### Locating the strain along [1-100] under uniaxial stress at which GaIn3Se4 (P3m1) reaches a set band gap

For GaIn3Se4 (P3m1), we look for the strain along [1-100] under uniaxial stress at which the band gap equals 1.555 eV to within 0.020 eV. Each run uses PBE0@PBE in GPAW. Structures used here come from earlier relaxations with PBE+D3(BJ). Runs are possible only at -2, -1, 0, +1 and +2 %, so the answer is limited to these settings.

Starting from -1 %, the calculation returns 1.698 eV. Too high, but a single run does not tell us the direction. At -2 % the result is 1.765 eV. The straight line through the last two results meets the target at roughly +1.1 %. Running at the nearest setting, +1 %, gives 1.543 eV. This is within the tolerance, so the search stops here.